Finding the pressure that gives CaMnO3 (cubic perovskite) a chosen volume per atom

The question here is which pressure brings the volume per atom of CaMnO3 (cubic perovskite) to 9.84 Å³ within 0.02 Å³. It is answered with PBEsol calculations in Quantum ESPRESSO. The choice is limited to 0, 2.5, 5 and 7.5 GPa, because runs were possible only at these settings.

We start at 0 GPa, which gives 10.18 Å³.

Up to this point the value was too high. It is known that pressure lowers the volume per atom, so the search moved to 2.5 GPa and obtained 10.06 Å³.

A linear estimate based on the last two runs points to about 7.1 GPa. We therefore run at 7.5 GPa, the closest available setting, and obtain 9.83 Å³.

The difference from the target is within the tolerance, and the search was complete after three runs.